The question addressed here is what biaxial strain in the (001) plane gives Ir (fcc) a strain normal to the plane of -2.543 %, to within 0.300 %. Each step is a calculation with MEAM, carried out in LAMMPS 22 Jul 2025. The available settings are limited to -3, -1.5, +1.5 and +3 %.

A first calculation at -1.5 % returns 1.286 %. The value so far is too high. Since a crystal that is stretched in a plane usually gets thinner across it, the next run used +1.5 %, which gave -1.278 %.

The last two runs, joined by a straight line, point to about +3.0 %. Taking the nearest available setting, +3 %, gives -2.549 %. This is within the tolerance of the target, so the search ends here.

For reference, the runs are summarised below in the order in which they were performed.

```
strain (%)  normal strain (%)
-1.5                    1.286
1.5                    -1.278
3                      -2.549
```